Goal: among 14 crystals of space group P-3m1 that contain carbon, one with a maximum zone-centre phonon frequency without LO shift of 1795 cm⁻¹, within 50 cm⁻¹. I run PET-MAD-S 1.6 in UPET 0.3.1 on the candidates one after the other.

Here is the mean nearest-neighbour distance of each candidate, as known from earlier work:

```
candidate	mean nearest-neighbour distance (Å)
Nb4Si2CN	2.319
Rb4PdPtC4	2.156
TiNb2C3	2.212
Hf6CN5	2.263
Ti3Al2W3C4	2.220
Al2W4CN	2.310
Nb4Ru2CN	2.323
ZrMoCN	2.253
K2PdC2	2.103
Ti3Ta3Al2C4	2.260
Zr2CN	2.321
Zr4Mo2CN	2.454
Ta5VC6	2.198
Hf2CN	2.285
```

Previous results for crystals of space group P-3m1 that contain carbon link a larger mean nearest-neighbour distance with a lower maximum zone-centre phonon frequency without LO shift in most cases, and I choose the next candidate with that in mind.

1. I started with Ti3Ta3Al2C4 and got 686 cm⁻¹.
2. To bring the value up I chose K2PdC2, whose mean nearest-neighbour distance of 2.103 Å is smaller. Its result is 1820 cm⁻¹.

Close enough to 1795 cm⁻¹. This is the one.